The task is to find the share of Si replaced by Ge at which the lattice parameter c of Si2As2O (Cmc2_1) reaches 6.080 Å, within 0.009 Å. This is answered by calculations with PBE+D3 in SIESTA. Only the settings 0, 25, 50, 75 and 100 % are available for the runs.

The initial calculation at 100 % yields 6.268 Å. The first run, at the extreme setting, gave a value that was too high, which leaves only one direction open. The run at 75 % comes next and yields 6.224 Å.

The direction was correct but the step was insufficient. At 50 %, further along, the result is 6.174 Å. Drawing a straight line through the last two points puts the target near 3 %. The next run is therefore made at 0 %, the nearest available setting, and gives 6.079 Å. The target is thus met within the tolerance, and the search concludes after four runs.